The question here is which of 14 crystals of three elements reaches a minimum direct gap of 4.585 eV, give or take 0.200 eV. We calculated the minimum direct gap one candidate at a time, using r2SCAN in Quantum ESPRESSO. All crystal structures come from an earlier relaxation with PBE+D3(BJ).

Here is the mean atomic mass of each candidate, which is known before the search starts.

| candidate | mean atomic mass (u) |
|---|---|
| ZrIN (Pmmn) | 77.38 |
| WMoS4 (Pm) | 68.01 |
| NbS2Cl2 (C2/m) | 45.59 |
| Rb5PH2 (P4/mmm) | 57.54 |
| WMoS4 (P-3m1) | 68.01 |
| ScB7N8 (Amm2) | 14.54 |
| SrHCl (P4/nmm) | 41.36 |
| LiHO (Cmcm) | 7.98 |
| AlBN2 (P3m1) | 16.45 |
| SrHI (P4/nmm) | 71.84 |
| HfTiI8 (C2) | 124.16 |
| SrHBr (P4/nmm) | 56.18 |
| AgAuBr2 (P3m1) | 116.16 |
| Ir2Br5Cl (Amm2) | 102.43 |

Among crystals of three elements, earlier results show that a smaller minimum direct gap is mostly found where the mean atomic mass is higher. This guided our choice.

For ZrIN, our first candidate, we get a minimum direct gap of 1.744 eV. Since this is too low, the next candidate should have a lower mean atomic mass. We chose LiHO (7.98 u) and got 4.477 eV. Since this is within the tolerance of the target, we can stop here.